# Finding the biaxial strain in the (001) plane that gives HfSiO4 (I4_1/amd) the wanted band gap

At which biaxial strain in the (001) plane does the band gap of HfSiO4 (I4_1/amd) come to 5.34 eV, within 0.01 eV? Calculations with rev-vdW-DF2 in VASP 6.6.1 answer this. The crystal structures were relaxed beforehand with HSE06, a different method from the one used for these values. Runs can only be set up at the following settings: -0.5, 0, +0.5 and +1 %.

Starting at +0.5 %, the result is 5.38 eV. This is too high, and a single run does not show which way to go, so a second run is made at +1 %. It gives 5.34 eV. The target of 5.34 eV is now met within the tolerance, and the search is complete.